For In4TeSeS2 (P3m1), the biaxial strain in the (0001) plane is to be found at which the density equals 5.176 g/cm³ within 0.020 g/cm³. To this end, a series of calculations is performed in MACE 0.3.16 with MACE-MPA-0+D3(BJ). Runs were possible at -3, -1.5, 0, +1.5 and +3 % only, and the discussion below is confined to these settings.

At 0 %, the initial calculation yields a value of 5.078 g/cm³. At −3 %, the calculation gives 5.306 g/cm³. This setting was selected because the preceding value was too low and because stretching a crystal usually lowers its density. A straight line through the last two results reaches the target at about −1.3 %. The nearest available setting is −1.5 %, which gives 5.186 g/cm³. The result agrees with the target of 5.176 g/cm³ to within the tolerance, so no further runs are required.

In summary, the complete sequence of runs is set out in the following table.

```
strain (%)  density (g/cm³)
0                     5.078
−3                    5.306
−1.5                  5.186
```